Using HSE06 in VASP 6.6.1, we calculate the minimum direct gap of 9 crystals of space group R3m one after another until one reaches 1.821 eV within 0.200 eV. The following table gives the volume per atom of each candidate as obtained in earlier calculations.

\begin{tabular}{lr}
\hline
candidate & volume per atom (Å³) \\
\hline
GaBN2 & 8.541 \\
InCdPS & 25.621 \\
InBN2 & 10.436 \\
GaHgSbS & 27.536 \\
GaAsO3 & 12.557 \\
MgCdSe2 & 27.665 \\
ZnAlSbSe & 26.391 \\
BeHg2PbTe4 & 34.417 \\
AlBN2 & 8.127 \\
\hline
\end{tabular}

In earlier results for crystals of space group R3m, the minimum direct gap is mostly smaller where the volume per atom is larger. This guides which candidate we examine next.

For GaHgSbS, the first candidate, we obtain a minimum direct gap of 0.266 eV. Since the result is too low, the next candidate has a smaller volume per atom. For InCdPS (25.621 Å³), we obtain 1.604 eV. To bring the value up, we select GaAsO3, whose volume per atom of 12.557 Å³ is smaller, and obtain 5.241 eV. Search terminated without result. From the results so far and the search rule, the sought crystal should have a volume per atom between 12.557 Å³ and 25.621 Å³. None of the untried candidates falls in this interval. Closest value obtained: 1.604 eV, for InCdPS.